My aim in this section is to find the pressure at which NaLiNb2O6 (R3) attains a mean nearest-neighbour distance of 1.940 Å, to within 0.001 Å. The calculations were done with vdW-DF-C09, using SIESTA 5.4.2. The available data are limited to the settings 0, 2, 4 and 8 GPa.

At 4 GPa, the starting point, the result is 1.952 Å.
It is known that pressure usually brings the atoms closer together. With the current value too high, this points me towards 8 GPa, where the result is 1.941 Å.
This lies within the tolerance of the target, so I end the search here, after two runs.